Identifying, among crystals of three elements, a crystal of given band gap

The task is to find which of 14 crystals of three elements has a band gap of 1.894 eV, within 0.200 eV. The band gap is calculated for one candidate at a time with G0W0@PBE in VASP. Geometries were taken from a prior relaxation with HSE06. For each candidate, the mean atomic mass is known in advance. The values are as follows.

| candidate | structure | mean atomic mass (u) |
|---|---|---|
| LiTaO3 | R3c | 47.18 |
| LiScO2 | R-3m | 20.97 |
| Ga2In3P5 | I-4m2 | 63.88 |
| GeSnC2 | P-4m2 | 53.84 |
| MgCN2 | R-3m | 16.08 |
| Na2CO3 | P6_3/mmc | 17.66 |
| NaTaO3 | R3c | 50.39 |
| GeSiC2 | P-4m2 | 31.18 |
| GaCuTe2 | I-42d | 97.12 |
| NaScO2 | R-3m | 24.99 |
| CuScO2 | R-3m | 35.12 |
| ScAgO2 | R-3m | 46.21 |
| Al2In3P5 | I-4m2 | 55.33 |
| ScAuO2 | R-3m | 68.48 |

The selection relies on a trend seen in earlier results for crystals of three elements: a higher mean atomic mass mostly accompanies a smaller band gap.

1. The first candidate is GaCuTe2, with a calculated band gap of 0.966 eV.
2. Since the value falls short of the target, the search moves to a lower mean atomic mass and takes Ga2In3P5 (63.88 u). Its result is 1.530 eV.
3. The last two results, taken on a straight line, reach the target at a mean atomic mass of approximately 42.43 u. The candidate closest to this value is ScAgO2 (46.21 u), for which the result is 3.463 eV.
4. A linear estimate from the last two results puts the target near a mean atomic mass of 60.55 u. The nearest remaining candidate is Al2In3P5 (55.33 u), which yields 1.821 eV.

The result agrees with the target of 1.894 eV within the tolerance, and this crystal is therefore the one that was sought.